# Finding a crystal with a specified band gap among crystals that contain rubidium

This search looks for a band gap of 3.399 eV, within 0.100 eV, among 13 crystals that contain rubidium. Each candidate is calculated in turn with r2SCAN0 in VASP. Before computing these properties, we relaxed each structure with r2SCAN. For guidance, the known mean atomic mass of each candidate appears below.

| candidate | structure | mean atomic mass (u) |
|---|---|---|
| Rb2SnF6 | Fm-3m | 45 |
| Rb2TeI6 | Fm-3m | 118 |
| CsRbGa2S4 | C2 | 61 |
| Rb2PbCl6 | Fm-3m | 66 |
| Rb2TiCl6 | Fm-3m | 48 |
| Rb2SnBr6 | Fm-3m | 85 |
| Cs3RbGa4S8 | C2 | 64 |
| Rb2TeBr6 | Fm-3m | 86 |
| Rb2SnCl6 | Fm-3m | 56 |
| Rb2TeCl6 | Fm-3m | 57 |
| RbGaS2 | C2/c | 55 |
| CsRb3Ga4S8 | C2 | 58 |
| Rb2ZrCl6 | Fm-3m | 53 |

Previous results on crystals that contain rubidium indicate that the band gap is mostly smaller where the mean atomic mass is higher. The search relies on this trend. Rb2SnF6 is calculated first. The result is 9.226 eV. The result is too high. We therefore pick a crystal with a higher mean atomic mass: Rb2TeI6, at 118 u. It gives 2.669 eV. The value lies below the target, so we move to a lower mean atomic mass. Rb2TeBr6 has 86 u and gives 3.447 eV. It matches 3.399 eV within the tolerance. The search ends after three runs.